The aim is to find the biaxial strain in the (001) plane at which the strain normal to the plane of GaCuSiO4 (Cc) reaches 0.652 %, within 0.060 %. Calculations with PBE in the unnamed code answer this. Only the settings -1, -0.5, +0.5 and +1 % were available for the runs.

A first calculation at +1 % returns -0.619 %. The value obtained so far is too low. Since a crystal that is stretched in a plane usually gets thinner across it, the search moves to -0.5 %. This run gives 0.316 %.

Fitting a straight line to the last two runs points to about -1.04 %. We take -1 % as the nearest option. The result is 0.632 %. This value meets the target of 0.652 % within the tolerance. The search is complete.